Using the unnamed code and r2SCAN, we search for the thickness of a film with (100) faces at which W2MoSi6 (C2/m) reaches a density of states near the Fermi level of 0.235 states/eV per atom within 0.020 states/eV per atom. Calculations are available only at the following settings: 3.9, 7.8, 11.7 and 15.6 Å.

At 11.7 Å, the first result is 0.279 states/eV per atom.

One run cannot show whether to increase or decrease the setting, and the value is too high. At 15.6 Å we obtain 0.235 states/eV per atom.

This is within the tolerance, so the search ends.